### Tuning the band gap of Sn5Se7S3 (Cm) by varying the shear strain between [010] and [100]

To find the shear strain between [010] and [100] at which Sn5Se7S3 (Cm) has a band gap of 0.265 eV (within 0.010 eV), I ran PBEsol+D3(BJ) calculations in Quantum ESPRESSO. All geometries come from an earlier relaxation with PBE+D3(BJ). The set of possible settings is fixed: 0, +2.25, +4.5 and +6.75 %.

Starting at 0 %, the result is 0.502 eV. The first result, taken at the outermost setting, exceeded the target. The search can only move one way from there, so +2.25 % followed, giving 0.454 eV. Still short of the target, though moving the right way. A run further on at +6.75 % gives 0.263 eV. The value is acceptably close to 0.265 eV, so no further runs are needed.